# Identifying a crystal with a prescribed bulk modulus among crystals that contain lanthanum

The aim is to identify which of 8 crystals that contain lanthanum has a bulk modulus of 66.30 GPa, to within 0.80 GPa. The bulk modulus is calculated with PBE in GPAW, one candidate at a time. Previous calculations have established the formation energy of each candidate. The table below presents these values.

| candidate | structure | formation energy (eV/atom) |
|---|---|---|
| LaZn | CsCl type | -0.3112 |
| La2AsClF2 | P4mm | -2.7969 |
| La2Be3P4 | P-6m2 | -0.6910 |
| LaAu3 | P4/mmm | -0.5156 |
| LaHg | CsCl type | -0.5007 |
| La2Se2S | P-6m2 | -1.8090 |
| Li2LaGa | Heusler | -0.2660 |
| Li3LaSeC | P3m1 | -0.5780 |

Among crystals that contain lanthanum, a higher formation energy has generally been found to accompany a lower bulk modulus in earlier results. The selection of candidates is guided accordingly.

For La2Se2S, the first crystal considered, the bulk modulus comes out as 47.81 GPa.

To raise the result, a candidate with a lower formation energy is selected, namely La2AsClF2 (-2.7969 eV/atom). It yields 67.03 GPa.

As this value is within the tolerance of the target, the search is concluded, and this crystal is the one sought.